Finding the pressure at which Sc2ZnSi (P4/mmm) reaches a given volume per atom

The question is this. At which pressure does the volume per atom of Sc2ZnSi (P4/mmm) reach 16.748 Å³, within 0.050 Å³? Calculations with PBEsol in VASP will answer it. Calculations are available only at the following settings: 0, 1.5, 3, 4.5 and 6 GPa.

We begin at 0 GPa. The result is 17.563 Å³. So far the result is too high. It is known that pressure lowers the volume per atom. The search therefore moves to 1.5 GPa. The value there is 17.277 Å³. Drawing a straight line through the last two points, we expect the target near 4.3 GPa. The run at 4.5 GPa, the nearest setting, gives 16.765 Å³. The result is close enough to 16.748 Å³. The search is complete after three runs.